Of 14 films with (010) faces, one with a density of states near the Fermi level of 0.770 states/eV per atom, within 0.020 states/eV per atom, is sought. Each candidate is calculated in turn with PBEsol in CP2K. The mean nearest-neighbour distance of each candidate is known from earlier calculations:

<table>
<tr><th>candidate</th><th>crystal structure</th><th>film</th><th>mean nearest-neighbour distance (Å)</th></tr>
<tr><td>PtGe2(010)</td><td>Pnnm</td><td>12.4 Å</td><td>2.50</td></tr>
<tr><td>TiGe2(010)</td><td>Fddd</td><td>10.7 Å</td><td>2.62</td></tr>
<tr><td>HfTi2CN2(010)</td><td>Immm</td><td>8.8 Å</td><td>2.10</td></tr>
<tr><td>VRuO4(010)</td><td>Cmmm</td><td>9.9 Å</td><td>1.87</td></tr>
<tr><td>PtIrGe2(010)</td><td>Pmn2_1</td><td>11.0 Å</td><td>2.49</td></tr>
<tr><td>TiNbSi2(010)</td><td>–</td><td>8 Å, Nb at the surface</td><td>2.62</td></tr>
<tr><td>LaNiC2(010)</td><td>–</td><td>9 Å, C at the surface</td><td>1.83</td></tr>
<tr><td>Si3Ge4Sn2C(010)</td><td>Imm2</td><td>7.9 Å</td><td>2.34</td></tr>
<tr><td>TiPtSi2(010)</td><td>Pmn2_1</td><td>5.5 Å</td><td>2.50</td></tr>
<tr><td>NiP(010)</td><td>Pbca</td><td>10.3 Å</td><td>2.21</td></tr>
<tr><td>TaW(010)</td><td>Cmme</td><td>11.5 Å</td><td>2.73</td></tr>
<tr><td>TiTaSi2(010)</td><td>–</td><td>8 Å, Ta at the surface</td><td>2.62</td></tr>
<tr><td>NiPdSi2(010)</td><td>Pmc2_1</td><td>17.5 Å</td><td>2.33</td></tr>
<tr><td>VSn2(010)</td><td>Fddd</td><td>7.1 Å</td><td>2.68</td></tr>
</table>

Trend for films with (010) faces from earlier results: larger mean nearest-neighbour distance, mostly higher density of states near the Fermi level. The candidates are chosen accordingly. The first candidate is NiP(010). Its density of states near the Fermi level: 0.492 states/eV per atom. The result falls short of the target. Next: TiGe2(010), whose mean nearest-neighbour distance is larger (2.62 Å). Result: 0.519 states/eV per atom. Too low, so a crystal with a larger mean nearest-neighbour distance is next: TaW(010), with mean nearest-neighbour distance 2.73 Å. It gives 0.778 states/eV per atom. The target is 0.770 states/eV per atom, and this crystal meets it. Total: three runs.